# Search over share of Zr replaced by Nb for a target lattice parameter c in ZrO2 (Pca2_1)

At which share of Zr replaced by Nb does the lattice parameter c of ZrO2 (Pca2_1) come to 5.0688 Å, within 0.0008 Å? We answer this with calculations using PBEsol in the unnamed plane-wave code. Runs are possible only at 0, 6.25, 12.5 and 25 %, and the search therefore stays within this set.

The first run, at 12.5 %, gives 5.0610 Å.

This is too low, and one run does not show which way to go, so we make a second run at 25 %. It gives 5.0471 Å.

Drawing a straight line through the last two results, we expect the target at about 5.5 %. The run at 6.25 %, the nearest setting, yields 5.0663 Å.

Since the last step helps but does not reach the target, we move on to 0 % and find 5.0704 Å.

Between the adjacent settings 0 % and 6.25 % the result passes the target of 5.0688 Å, but neither value is close enough. The best available is 0 %, which gives 5.0704 Å. A linear estimate puts the target at about 2.4 %.